The question was which of 8 crystals of space group P3m1 that contain lead had a Young's modulus of 81 GPa, within 8 GPa. The Young's modulus was calculated for one candidate at a time with LDA in CP2K 2026.2. The following table lists the formation energy of every candidate, as obtained in earlier calculations.

| candidate | formation energy (eV/atom) |
|---|---|
| ZnPbAsP | 0.0018 |
| SiPbC2 | 0.8083 |
| Si5Pb | 0.1946 |
| Si3PbC4 | 0.3387 |
| SiGe2Pb | 0.2220 |
| CdPbI4 | -0.9458 |
| SiGePbC | 0.6153 |
| Ge3Pb | 0.1691 |

Among crystals of space group P3m1 that contain lead, a higher formation energy had mostly gone with a higher Young's modulus in earlier results. The choice was guided by this. First, CdPbI4 was taken, giving a Young's modulus of 22 GPa. Since the value fell short of the target, the next candidate was Ge3Pb, with a higher formation energy of 0.1691 eV/atom. Its result was 85 GPa. As this crystal met the target of 81 GPa, it was taken as the result of the search.